## Finding the strain along a shortest lattice vector under uniaxial stress that gives WMo3S8 (single layer) a chosen effective hole mass

For WMo3S8 (single layer), the task is to find the strain along a shortest lattice vector under uniaxial stress at which the effective hole mass equals 2.01 mₑ to within 0.04 mₑ. The runs below are r2SCAN calculations done in VASP. The set of allowed settings is limited to 0, +1.5, +3 and +4.5 %.

At +1.5 %, the first run gives a value of 2.23 mₑ. The result lies too high. One point alone does not show the trend, so we add a run at +3 %, which yields 1.99 mₑ. Since this is close enough to 2.01 mₑ, the search is complete. For exactly 2.01 mₑ, interpolation between the runs gives a setting of about +2.88 %.